Finding the share of Ga replaced by Al that gives Ga2InAs3 (I-4m2) a set band gap

At which share of Ga replaced by Al does the band gap of Ga2InAs3 (I-4m2) come to 0.716 eV, within 0.050 eV? We find out with PBEsol in the unnamed plane-wave code. We can run the calculation only at 0, 25, 50, 75 and 100 %.

Run one uses 100 % and yields 0.991 eV. The first run used a setting at one end of the range and gave a value that is too high. Only settings on one side remain. The next run therefore uses 50 %, which gives 0.517 eV. The linear estimate from the last two runs is about 71 %. The nearest setting we can use is 75 %. The result is 0.729 eV. We are within the tolerance now, and the search stops after three runs.